Problem: from 15 crystals that contain molybdenum, find a crystal with a formation energy of -0.2845 eV/atom (tolerance 0.0300 eV/atom). The formation energy is computed with rev-vdW-DF2 in VASP for one candidate at a time.

Earlier calculations give the following values of volume per atom for the candidates.

```json
[
  {"candidate": "Nb2Mo2Te5Se3", "structure": "P3m1", "volume per atom (Å³)": 24.1},
  {"candidate": "Mo2TeS3", "structure": "P-3m1", "volume per atom (Å³)": 19.6},
  {"candidate": "TiTaMo2Te8", "structure": "Pmm2", "volume per atom (Å³)": 26.2},
  {"candidate": "NbMoSnSe6", "structure": "P3m1", "volume per atom (Å³)": 22.6},
  {"candidate": "HfMoTe2Se2", "structure": "P-6m2", "volume per atom (Å³)": 24.9},
  {"candidate": "MoSnS4", "structure": "P3m1", "volume per atom (Å³)": 20.4},
  {"candidate": "ReMo3S8", "structure": "Pmm2", "volume per atom (Å³)": 17.7},
  {"candidate": "WMoTe3S", "structure": "P-3m1", "volume per atom (Å³)": 23.4},
  {"candidate": "NbWMo2S8", "structure": "Pmm2", "volume per atom (Å³)": 18.1},
  {"candidate": "Mo4Te3Se3S2", "structure": "Pm", "volume per atom (Å³)": 21.8},
  {"candidate": "Mo3SnS8", "structure": "Pmm2", "volume per atom (Å³)": 19.1},
  {"candidate": "V2WMoTe8", "structure": "Pmm2", "volume per atom (Å³)": 24.9},
  {"candidate": "WMoTeS3", "structure": "Pm", "volume per atom (Å³)": 20.0},
  {"candidate": "MoSnTe2S2", "structure": "P-6m2", "volume per atom (Å³)": 23.6},
  {"candidate": "WMoO6", "structure": "P2_1/m", "volume per atom (Å³)": 12.7}
]
```

The choice is guided by a trend seen in earlier results for crystals that contain molybdenum: where the volume per atom is larger, the formation energy is mostly higher.

First, WMoTeS3 is calculated, with a formation energy of -0.7636 eV/atom. The last value is too low. Choosing a larger volume per atom leads to WMoTe3S, with a volume per atom of 23.4 Å³, which gives -0.2962 eV/atom. This crystal is the one sought, and the search ends.